# Volume per atom of Al2Ga3AsP4 (Cm) as a function of strain along [001] under uniaxial stress

Target: a volume per atom of 20.93 Å³ ± 0.02 Å³ for Al2Ga3AsP4 (Cm). Parameter varied: strain along [001] under uniaxial stress. Method: PET-MAD-S 1.6+D3(BJ), UPET 0.3.1. No setting other than 0, +1, +2 and +3 % can be used in the runs.

First setting: +1 %. Result: 20.66 Å³.

The current result is too low. It is known that stretching a crystal usually gives it more volume, so the search moves to +2 %, where the value is 20.79 Å³.

A straight line through the last two runs reaches the target at about +3.1 %. The nearest available setting is +3 %, which gives 20.92 Å³.

With this result inside the tolerance, the search is concluded.

All calculations performed are summarised in the following table, in chronological order.

```
strain (%)	volume per atom (Å³)
1	20.66
2	20.79
3	20.92
```